**Finding the biaxial strain in the (0001) plane that gives Ba2LaTaO6 (R-3) the wanted volume per atom**

At which biaxial strain in the (0001) plane does the volume per atom of Ba2LaTaO6 (R-3) reach 17.04 Å³, within 0.05 Å³? To answer this, we ran PBE calculations in the unnamed code. Keep in mind that results exist only at 0, +1.5, +3 and +4.5 %.

At +4.5 %, the first result is 17.37 Å³.

So far the result is too high. We know that stretching a crystal usually gives it more volume, so the search moves to +3 %. That run gives 17.03 Å³.

It is within the tolerance, so the search is done after two runs.